Runs with PET-OMat-S in UPET 0.3.1 were used to locate the strain along [100] under uniaxial stress at which the mean nearest-neighbour distance of Al5InSb6 (C222) equals 2.720 Å to within 0.001 Å. Only 0, +1.2, +2.4 and +3.6 % are available as settings for the runs.

I started at +3.6 %, which gives 2.725 Å. So far the value is too high. The next setting follows from the fact that stretching a crystal usually moves its atoms apart, which points to +2.4 %. Its result is 2.721 Å. That result is within the tolerance of the target, which ends the search.